Calculations with PBE+D3(BJ) in VASP were performed for one candidate at a time, in order to identify among 14 crystals of four elements one whose minimum direct gap is 1.090 eV, within 0.090 eV. Earlier calculations have provided the formation energy for each candidate. These values are given below.

```
candidate	structure	formation energy (eV/atom)
InSbPN	P3m1	0.32
AlGa2B3P6	Amm2	0.52
Bi2Sb2Te3S3	R3m	-0.31
ZnCdSn2O4	P4/nmm	-1.12
YTaBr7Cl	P1	-1.52
AlAgBr2Cl2	Cm	-1.09
MgZn2PbTe4	P-4m2	-0.37
Ba2SnPbF8	P4mm	-3.12
HfTi3N4Cl4	Cmm2	-1.70
GaSb3Te3Se3	P3m1	-0.23
GeSn2Se4S2	Cm	-0.33
LaVAs2Cl2	Pm	-0.86
Al2SbAsO8	P222	-1.64
ZrHf3Se4S4	P3m1	-1.51
```

Earlier results for crystals of four elements show that those with a higher formation energy mostly have a smaller minimum direct gap. This relation was used to guide the choice of candidates.

1. For LaVAs2Cl2, the first candidate, the calculation gave 0.663 eV.
2. As the value fell short of the target, ZnCdSn2O4, whose formation energy is lower at −1.12 eV/atom, was calculated next and gave 1.138 eV.

With this, the sought crystal was found after two runs in total.